Finding the strain along [100] under uniaxial stress that gives Nb2Cr2CN (P4mm) a chosen density

Which strain along [100] under uniaxial stress gives Nb2Cr2CN (P4mm) a density of 8.075 g/cm³? The tolerance is 0.010 g/cm³. Runs with LDA in SIESTA settle this. Each run must use one of the settings -4.5, -3, -1.5 and 0 %.

At -3 % the result is 8.094 g/cm³.

The result up to now is too high. The relevant fact is that stretching a crystal usually lowers its density. This points toward -1.5 %. At -1.5 % the value is 8.042 g/cm³. Between -3 % and -1.5 % there is no further setting. Their results enclose the target of 8.075 g/cm³. Each misses the tolerance. The best available result is 8.094 g/cm³, from -3 %. Interpolating linearly gives about -2.5 % for the target.